Calculations with PET-MAD-S 1.6+D3(BJ) in UPET seek the pressure at which the lattice parameter a of Sc2TiPbO6 (R32) equals 5.4916 Å, within 0.0040 Å. Calculations are available only at 0, 3, 6 and 9 GPa.

A first calculation at 0 GPa yields 5.5671 Å. The result so far was too high. Since pressure usually shortens the lattice parameters, the next run used 3 GPa. It gave 5.5388 Å. A straight line through the last two runs reaches the target at about 8.0 GPa. The nearest available setting is 9 GPa. It gives 5.4911 Å. The value is within the tolerance of the target, so the search stopped.

Each run described above is listed below. The rows follow the order of the runs.

```
pressure (GPa)   a (Å)
0               5.5671
3               5.5388
9               5.4911
```